### Finding the biaxial strain in the (001) plane that gives WMo (Cmmm) a chosen mean nearest-neighbour distance

At which biaxial strain in the (001) plane does the mean nearest-neighbour distance of WMo (Cmmm) reach 2.684 Å, within 0.006 Å? Calculations with PBEsol in GPAW 26.7.0 answer this. Calculations are available only at -4.5, -3, -1.5 and 0 %.

At 0 %, the first run gives 2.721 Å. So far the result is too high, and stretching a crystal usually moves its atoms apart. The search therefore continues with −3 %, giving 2.639 Å. The last two runs, joined by a straight line, point to about −1.4 %. At −1.5 %, the nearest available setting, the value is 2.680 Å. The target is reached at −1.5 %, where the value is 2.680 Å.